Sought is the one among 15 crystals that contain germanium whose density equals 14.021 g/cm³ within 0.300 g/cm³. Each candidate is calculated in turn with LDA using SIESTA 5.4.2. Below, each candidate appears with its known mean atomic mass.

| candidate | structure | mean atomic mass (u) |
|---|---|---|
| SiGe5C4 | Cm | 43.93 |
| PtIr3SiGe3 | Pm | 127.21 |
| GaGe2BiTe5 | P3m1 | 118.00 |
| SrNi2Ge2 | I4/mmm | 70.05 |
| GeSnTeSe | R3m | 99.48 |
| In4Si2GeSnO14 | Cm | 42.31 |
| Ni2PdRuGe4 | Pm | 76.92 |
| NaLiSi2Ge2N6 | Cm | 26.28 |
| Si8Ge2SnC | C2 | 41.72 |
| VSiGe | F222 | 50.55 |
| Si2GeC | P-4m2 | 35.20 |
| Sc4GeTe7 | P-3m1 | 95.47 |
| SiGe | NiAs type | 50.36 |
| NiPdIr2SiGe3 | Pm | 99.44 |
| SiGe3C2 | P3m1 | 45.00 |

For crystals that contain germanium, earlier results point to a trend: a higher mean atomic mass mostly comes with a higher density. The choice of candidates follows it.

1. Starting with NaLiSi2Ge2N6, the calculation gives 4.012 g/cm³.
2. With the value below the target, GaGe2BiTe5 is tried next for its higher mean atomic mass of 118.00 u. The result is 7.051 g/cm³.
3. This is too low, so a crystal with a higher mean atomic mass comes next: PtIr3SiGe3, whose mean atomic mass is 127.21 u. It gives 13.970 g/cm³.

The target of 14.021 g/cm³ is met within the tolerance by this crystal, and no further candidates are needed.